For GaAs (zinc blende), which biaxial strain in the (001) plane gives a longitudinal speed of sound of 4.822 km/s, within 0.010 km/s? We answer this with calculations in Quantum ESPRESSO, using PBEsol. Runs are possible at 0, +1.5, +3 and +4.5 % and at no other settings.

We begin at 0 %, which gives 4.913 km/s. With the first setting already at the limit of the range and its result too high, every remaining candidate lies on one side. Next in line is +1.5 %, with a result of 4.819 km/s. That is close enough to the target to count, and the search ends here. To reach 4.822 km/s exactly, interpolation between the runs suggests a setting of about +1.45 %.